The aim was to find the pressure that brings the maximum zone-centre phonon frequency without LO shift of LiCoO2 (R-3m) to 616.0 cm⁻¹, within a tolerance of 2.0 cm⁻¹, on the basis of PBEsol calculations carried out in VASP 6.6.1. Runs can be carried out only at 0, 5, 10 and 15 GPa, with no intermediate settings.

Starting at 0 GPa, we obtain 586.5 cm⁻¹. With the first run placed at one end of the range of settings and its result too low, all remaining candidates lie on a single side. Among them, 10 GPa comes next, and it gives 616.8 cm⁻¹. This value is within the tolerance, so the search ends after two runs.